Screening crystals that contain selenium for a target mean nearest-neighbour distance

Here the question is which of 12 crystals that contain selenium reaches a mean nearest-neighbour distance of 1.761 Å, give or take 0.020 Å. The mean nearest-neighbour distance is computed for one candidate at a time, with PET-MAD-S 1.6 in UPET 0.3.1. The following table lists the candidates together with their known mean atomic mass.

| candidate | structure | mean atomic mass (u) |
|---|---|---|
| Ge4Te2SeS | Pmm2 | 82 |
| SnSe2O6 | Pa-3 | 41 |
| In2Cu2Se3S | C2 | 78 |
| In8Te6SeS | Cmm2 | 112 |
| HgPb2SeS2 | P3m1 | 126 |
| KGaSe2 | I-42d | 67 |
| SiSe2 | I-42d | 62 |
| MgZn5Se3S3 | P3m1 | 57 |
| ZnBeSe2 | I-42d | 58 |
| Lu2Se3 | Immm | 117 |
| SrSnSe3 | cubic perovskite | 89 |
| Cd2SeS | R-3m | 84 |

The choice is guided by earlier results for crystals that contain selenium, in which a higher mean atomic mass mostly goes with a larger mean nearest-neighbour distance.

First, In2Cu2Se3S is calculated, with a result of 2.394 Å. The result is too high. Going to a lower mean atomic mass leads us to SnSe2O6 (mean atomic mass 41 u), with a result of 1.747 Å. The result is within the tolerance, so this is the crystal we were looking for.